### Worked exercise: finding the share of K replaced by Na that gives CsK3 (P4/mmm) a chosen formation energy

The task is to find the share of K replaced by Na that brings the formation energy of CsK3 (P4/mmm) to 0.007 eV/atom, within 0.002 eV/atom. Each run is a calculation with PBEsol in GPAW. The calculations are limited to the settings 0, 33.3, 66.7 and 100 %.

The first run is at 100 %. It gives 0.038 eV/atom. The first setting lies at the end of the range. Its value is too high. So the search continues on the one side that is left, with 33.3 %. This gives 0.021 eV/atom.

The last step went the right way, but not far enough. We continue to 0 %. This gives 0.007 eV/atom. This lies within the tolerance, so we are done.

The next table summarizes the runs described so far. They are listed in the order in which they were carried out.

| share replaced (%) | formation energy (eV/atom) |
|---|---|
| 100 | 0.038 |
| 33.3 | 0.021 |
| 0 | 0.007 |